This section determines the biaxial strain in the (001) plane at which PbTiO3 (P4mm) has a phonon-limited hole mobility at 300 K of 65.4 cm²/(V s), to within 0.2 cm²/(V s), using PBEsol calculations in Quantum ESPRESSO. The mobility also draws on other calculations: HSE06 bands from VASP, and GGA electron–phonon couplings from Quantum ESPRESSO. I could run the calculations only at the following settings: -3, -2, -1 and 0 %.

My first calculation was made at 0 % and gave 74.5 cm²/(V s).
Since the first result, taken at the outermost setting, was too high, only one direction was left to explore. The next run used −1 % and returned 68.1 cm²/(V s).
The last step went the right way but not far enough, so I continued to −2 %, which gave 65.8 cm²/(V s).
The direction was correct, the distance not. At −3 %, further along, the result was 65.3 cm²/(V s).
Since this value lies within the tolerance, no further runs were needed, and the search took four runs in total.